The volume per atom of BiSb3Se6 (R3m) depends on the biaxial strain in the (0001) plane. Target: 26.30 Å³, tolerance 0.05 Å³. Each run is a PET-OMat-S+D3(BJ) calculation in UPET. We can run at -4.5, -3, -1.5 and 0 % and at no other setting.

Start at −4.5 %. Result: 25.96 Å³. The last result was too low. The next step follows because stretching a crystal usually gives it more volume. It is −3 %, which gives 26.32 Å³. That meets the target of 26.30 Å³ within the tolerance. No further runs are needed. By interpolation, the setting for exactly 26.30 Å³ is about −3.08 %.